This section finds, by PBE0@PBE calculations in GPAW, the biaxial strain in the (0001) plane at which the band gap of Cd2PbSe2S (P-3m1) comes within 0.004 eV of 1.438 eV. The crystal structures were relaxed beforehand with PBE. Calculations are available only at 0, +1.2, +2.4 and +3.6 %.

An initial calculation at 0 % gives 1.356 eV. The value from the first run, taken at the outermost setting, was too low. This left one side of the range open, and +2.4 % was tried next, with the result 1.420 eV. The straight line through the previous two results meets the target at roughly +3.1 %, so the next run is at +3.6 %, the closest setting available. It gives 1.440 eV. The deviation from the target 1.438 eV is within the tolerance, so the search stops here.